**A crystal with a chosen substitution energy among bismuth-doped crystals**

Which of 11 bismuth-doped crystals has a substitution energy of 3.775 eV, within 0.300 eV? Each candidate is calculated in turn. The calculations use PBEsol in the unnamed code.

The distance to the site's neighbours of every candidate is known from earlier calculations. It is listed below.

| candidate | crystal structure | defect | mean distance to neighbours (Å) |
|---|---|---|---|
| Pb3O4 | Pbam | Bi-doped, cell of 28 atoms | 2.261 |
| Sr4SnO6 | R-3c | Bi-doped, cell of 44 atoms | 2.247 |
| TiTaNb2N4 | P3m1 | Bi-doped, cell of 32 atoms | 2.381 |
| Cu3SbSe4 | Pmn2_1 | Bi-doped, cell of 32 atoms | 2.740 |
| CaRu4Sn6 | I-42m | Bi-doped, cell of 33 atoms | 2.692 |
| ZrGeO4 | P4/nbm | Bi-doped, cell of 24 atoms | 2.102 |
| GeNi2O4 | spinel | Bi-doped, cell of 28 atoms | 2.298 |
| MgZn4Se4S | R3m | Bi-doped, cell of 30 atoms | 2.826 |
| W2MoSi6 | C2/m | Bi-doped, cell of 45 atoms | 2.737 |
| SiO2 | P3_221 | Bi-doped, cell of 27 atoms | 2.098 |
| Na3Sn | I4/mmm | Bi-doped, cell of 32 atoms | 3.393 |

Earlier results cover bismuth-doped crystals. In them, a lower substitution energy usually accompanies a larger distance to the site's neighbours. That trend guides which candidate comes next.

The search starts with Bi-doped Sr4SnO6. The result is 2.893 eV.

Too low. The next pick is Bi-doped ZrGeO4, whose distance to the site's neighbours is smaller, at 2.102 Å. The result is 3.609 eV.

That is the crystal looked for. No further candidates are needed.